The task is to find the strain along [110] under uniaxial stress at which BaSn2PbO6 (P4/mmm) has a density of 7.90 g/cm³, within 0.01 g/cm³. I use SevenNet-l3i5 in SevenNet 0.13.0 for the calculations. Runs are available at -3, -2, -1 and 0 % and at no other setting.

I begin with −3 %, which yields 7.94 g/cm³. The current result is too high. I use the fact that stretching a crystal usually lowers its density to choose the side, and run −1 %. The result is 7.86 g/cm³. According to a linear estimate from the last two runs, about −2.0 % should hit the target. The nearest available choice is −2 %. It yields 7.90 g/cm³. Close enough: the search finishes here, after three runs in total.